## Matching a required mean nearest-neighbour distance within crystals that contain osmium

The task is to find which of 12 crystals that contain osmium has a mean nearest-neighbour distance of 2.074 Å, within 0.030 Å. We calculate the mean nearest-neighbour distance one candidate at a time with PBEsol in the unnamed code.

We have the mean atomic mass for all candidates in advance, as listed here.

| candidate | structure | mean atomic mass (u) |
|---|---|---|
| CsNaOs4O12 | I-4m2 | 61.60 |
| LiOsGe2O6 | Fm-3m | 43.84 |
| SrMgOsO4 | I4mm | 52.31 |
| Al8FeRuOs2 | Pm | 62.77 |
| OsB2 | Pmmn | 70.62 |
| LiOsO3 | R-3c | 49.03 |
| OsSb2 | Pnnm | 144.58 |
| OsGe | P2_13 | 131.43 |
| SrCdOsO4 | I4mm | 64.89 |
| Ba2AlOsS6 | Fm-3m | 68.42 |
| Al2RhOs | Heusler | 86.78 |
| SrZnOsO4 | I4mm | 58.18 |

The choice draws on earlier results for crystals that contain osmium: where the mean atomic mass is higher, the mean nearest-neighbour distance is mostly larger as well. Starting with LiOsGe2O6, we obtain 2.031 Å. Too low. The next choice is LiOsO3, with a higher mean atomic mass of 49.03 u, and it returns 1.910 Å. The value for LiOsO3 goes the wrong way despite its mean atomic mass. The rule of thumb has limits, and the search carries on. To raise the value, we pick a crystal with a higher mean atomic mass, Ba2AlOsS6 at 68.42 u. It gives 2.547 Å. A straight line through the last two results puts the target at a mean atomic mass of about 54.02 u. The closest remaining candidate is SrMgOsO4, at 52.31 u, and it gives 1.989 Å. The straight line through the two latest results hits the target near a mean atomic mass of 54.76 u. SrZnOsO4, at 58.18 u, is the nearest remaining choice and returns 1.981 Å. Contrary to the guiding rule, SrZnOsO4 lands further from the target. The mean atomic mass does not decide the outcome alone, and we go on. To raise the value, we pick a crystal with a higher mean atomic mass, SrCdOsO4 at 64.89 u. It gives 2.066 Å. That value meets the target, which identifies this crystal and ends the search.